Surface energy search among films with (11-20) faces that contain phosphorus

Task: find which of 10 films with (11-20) faces that contain phosphorus has a surface energy of 0.57 J/m², within 0.02 J/m². Surface energy calculated one candidate at a time with PBE in VASP.

Known values of mean nearest-neighbour distance from previous calculations, per candidate:

| candidate | crystal structure | film | mean nearest-neighbour distance (Å) |
|---|---|---|---|
| Al5As2P3(11-20) | R3m | 5.9 Å | 2.376 |
| Al3GaPN3(11-20) | P3m1 | 6.6 Å | 1.904 |
| In2SbP(11-20) | P3m1 | 6.7 Å | 2.636 |
| InBSbP(11-20) | P3m1 | 7.9 Å | 2.163 |
| Al4GaP5(11-20) | R3m | 5.8 Å | 2.354 |
| AlGaPN(11-20) | R3m | 5.3 Å | 1.989 |
| BP(11-20) | wurtzite | 8.0 Å | 1.913 |
| In2AsP(11-20) | P3m1 | 6.4 Å | 2.585 |
| Ga4As3P(11-20) | R3m | 4.0 Å | 2.389 |
| GaInP2(11-20) | R3m | 6.1 Å | 2.412 |

The choice of candidates relies on earlier results for films with (11-20) faces that contain phosphorus, in which a larger mean nearest-neighbour distance has mostly come with a lower surface energy.

1. Began with Al3GaPN3(11-20), which gives 0.86 J/m².
2. Above target. The next candidate, InBSbP(11-20), has a larger mean nearest-neighbour distance of 2.163 Å and returns 0.38 J/m².
3. From the last two results, linearly, target at mean nearest-neighbour distance ≈ 2.060 Å. AlGaPN(11-20) comes closest with 1.989 Å and gives 0.73 J/m².

After three runs, the search ends here. Judging by the results to date and the rule used to choose candidates, the mean nearest-neighbour distance of the wanted crystal should lie between 1.989 Å and 2.163 Å, but no remaining candidate has a mean nearest-neighbour distance in that interval. The nearest was AlGaPN(11-20), with 0.73 J/m².